ZnO (wurtzite): finding the share of Zn replaced by Al that gives the wanted lattice parameter a

Here we look for a share of Zn replaced by Al that brings the lattice parameter a of ZnO (wurtzite) to 3.132 Å. The tolerance is 0.005 Å. The runs use r2SCAN in VASP. Keep the available settings in mind. They are 0, 5.56, 12.5 and 25 %, and nothing in between.

The first run, at 0 %, gives 3.239 Å.

Since the first setting was at the end of the list and gave a value that is too high, the remaining settings all lie on one side. We take 5.56 %. The result is 3.238 Å.

Good direction, but we need more. At 12.5 % the result is 3.231 Å.

That step went the right way, but not far enough. The next run is at 25 %, further on. It gives 3.135 Å.

Good, that is within the tolerance. No more runs are needed.